**Screening crystals of space group Cmmm that contain silicon for a target maximum zone-centre phonon frequency without LO shift**

Among 11 crystals of space group Cmmm that contain silicon, we search for one with a maximum zone-centre phonon frequency without LO shift of 469.7 cm⁻¹ within 20.0 cm⁻¹, calculating each candidate separately with MACE-MPA-0 in MACE.

The mean nearest-neighbour distance of each candidate is known from earlier calculations and is listed in the table below.

| candidate | mean nearest-neighbour distance (Å) |
|---|---|
| Si2SnCO8 | 1.6946 |
| NbWSi4 | 2.6371 |
| Ni5Si3 | 2.3567 |
| TiSi2SnO8 | 1.8389 |
| ZrTiNi4Si4 | 2.3837 |
| VW3Si8 | 2.5846 |
| ZrNbNi4Si4 | 2.3726 |
| Zr2NbSiO8 | 1.9208 |
| NbSi | 2.5880 |
| TiSiO4 | 1.8300 |
| Si2GeSnO8 | 1.8409 |

Since earlier results for crystals of space group Cmmm that contain silicon show that a larger mean nearest-neighbour distance mostly comes with a lower maximum zone-centre phonon frequency without LO shift, the mean nearest-neighbour distance serves as a guide.

We begin with TiSi2SnO8 and obtain 850.4 cm⁻¹.

To bring the result down, the search picks a crystal with a larger mean nearest-neighbour distance: ZrTiNi4Si4 (2.3837 Å). It gives 466.0 cm⁻¹.

Since this crystal meets the target, the search is complete after two runs.